I look among 10 crystals of space group P3m1 for one with a minimum optical phonon frequency of 81 cm⁻¹ within 5 cm⁻¹, calculating each candidate in turn with PBEsol in the unnamed code. The bulk modulus of each candidate is known from earlier calculations and is listed below.

```json
[
  {"candidate": "In6SbAs5", "bulk modulus (GPa)": 52.81},
  {"candidate": "MgTiN2", "bulk modulus (GPa)": 188.06},
  {"candidate": "MgHfN2", "bulk modulus (GPa)": 178.98},
  {"candidate": "MgZrN2", "bulk modulus (GPa)": 174.06},
  {"candidate": "In6SbAs4P", "bulk modulus (GPa)": 54.06},
  {"candidate": "ZrNbCN", "bulk modulus (GPa)": 283.27},
  {"candidate": "TaMoAsC", "bulk modulus (GPa)": 249.72},
  {"candidate": "SrZnCdAs2", "bulk modulus (GPa)": 56.49},
  {"candidate": "NiAuSnSb", "bulk modulus (GPa)": 108.48},
  {"candidate": "Al2Cu3Ag", "bulk modulus (GPa)": 126.77}
]
```

I chose candidates with this in mind: among crystals of space group P3m1, earlier results show that the minimum optical phonon frequency is mostly higher where the bulk modulus is higher. Starting with SrZnCdAs2, I obtain a minimum optical phonon frequency of 57 cm⁻¹. Too low, so next comes NiAuSnSb with a higher bulk modulus of 108.48 GPa, giving 78 cm⁻¹. This is the crystal I was looking for.